**Biaxial strain in the (001) plane as a route to a target density in ZnS (zinc blende)**

The question here is the biaxial strain in the (001) plane at which ZnS (zinc blende) attains a density of 4.141 g/cm³, within 0.009 g/cm³, and it is answered by calculations with TPSS in VASP. Runs could be performed at -3, -1.5, 0, +1.5 and +3 % and at no other settings.

Starting at 0 %, the value obtained is 4.095 g/cm³. Here the value was too low, and stretching a crystal usually lowers its density. The next setting chosen on that basis was -1.5 %, giving 4.144 g/cm³. The result falls within the tolerance, which concluded the search.